Target: a Young's modulus of 84.02 GPa, within 2.00 GPa, among 12 crystals of three elements. Calculations are Stillinger-Weber in LAMMPS, one candidate per run. The volume per atom for every candidate is known from previous runs. Here they are:

| candidate | structure | volume per atom (Å³) |
|---|---|---|
| CdZnS2 | P-4m2 | 22.16 |
| Cd3Se2S | I-4m2 | 26.71 |
| ZnCd7Se8 | P3m1 | 26.99 |
| CdHg2S3 | Cm | 25.03 |
| Zn4TeSe3 | Pmm2 | 24.27 |
| Zn4Te3Se | Pmm2 | 26.93 |
| Hg4TeSe3 | Pmm2 | 29.46 |
| Zn3Te2Se | Imm2 | 26.44 |
| Hg4Se3S | Cm | 27.34 |
| Zn3HgTe4 | P-43m | 29.61 |
| CdHg5Te6 | P31m | 33.75 |
| Cd4HgTe5 | I-4 | 33.92 |

Previous results for crystals of three elements link a larger volume per atom with a lower Young's modulus in most cases, and I choose the next candidate with that in mind. Candidate 1 is ZnCd7Se8. Result: 77.54 GPa. The result is below the target, so I picked CdHg2S3, with a smaller volume per atom of 25.03 Å³. Result: 76.87 GPa. Against the rule of thumb, CdHg2S3 took the result further from the target, which shows the volume per atom is not all that matters. To bring the value up I chose Zn4TeSe3, whose volume per atom of 24.27 Å³ is smaller. Its result is 83.96 GPa. That matches 84.02 GPa within tolerance, so I have my crystal.